This search covers 12 crystals that contain hafnium. We seek a mean nearest-neighbour distance of 2.060 Å within 0.030 Å. Each candidate is calculated in turn with PET-OMat-S in UPET 0.3.1.

For each candidate, the known mean atomic mass is given below.

```
candidate   structure  mean atomic mass (u)
HfTiCrN3         I4mm                 53.40
HfSi         P6_3/mmc                103.29
HfCoPdSi2        Cmme                 80.00
HfCrN            Cmmm                 81.50
CaHfMn4Si4       C2/m                 55.07
HfCrSb2         P-3m1                118.50
ZrHfSi4N6        P3m1                 38.84
Ba2HfTe4       I4/mmm                137.65
HfTiN2             C2                 63.59
HfSiO4             C2                 45.10
Hf3SnC4         P-43m                 87.78
Zr3HfC3N          R3m                 62.78
```

For crystals that contain hafnium, mean atomic mass and mean nearest-neighbour distance mostly rise together in earlier results. A higher mean atomic mass therefore suggests a larger mean nearest-neighbour distance.

The first candidate is Ba2HfTe4. Its mean nearest-neighbour distance comes out at 3.005 Å. This is too high, so a crystal with a lower mean atomic mass is next: HfTiCrN3, with 53.40 u. It gives 2.060 Å. The tolerance is met. The search is complete after two runs.